We sought the pressure at which the density of SiSn (P6_3mc) reaches 4.796 g/cm³, within 0.020 g/cm³. The density was calculated with GFN1-xTB in tblite. Only 0, 2, 4, 6 and 8 GPa are available as settings for the runs.

The run at 0 GPa gives 4.426 g/cm³. It is known that pressure raises the density. The result so far was too low, so the next setting was 2 GPa. This gave 4.583 g/cm³. The linear estimate is 4.7 GPa. The nearest setting we can use is 4 GPa. It gives 4.701 g/cm³. From a straight line through the last two results, the target lies at about 5.6 GPa. At 6 GPa, the closest setting, the value is 4.809 g/cm³. This is within the tolerance, and the search ends.

The following table gives every run, in the order in which it was carried out.

```
pressure (GPa),density (g/cm³)
0,4.426
2,4.583
4,4.701
6,4.809
```